At which strain along [11-20] under uniaxial stress does the volume per atom of GaN (wurtzite) reach 11.54 Å³, within 0.01 Å³? We answer this with Stillinger-Weber calculations in LAMMPS. Keep in mind that runs can be done at -1, -0.5, 0, +0.5 and +1 % and nowhere in between.

Start with 0 %: the result is 11.48 Å³. The value is too low. Since stretching a crystal usually gives it more volume, the next setting to try is +1 %, which gives 11.54 Å³. That is close enough to 11.54 Å³, so we stop.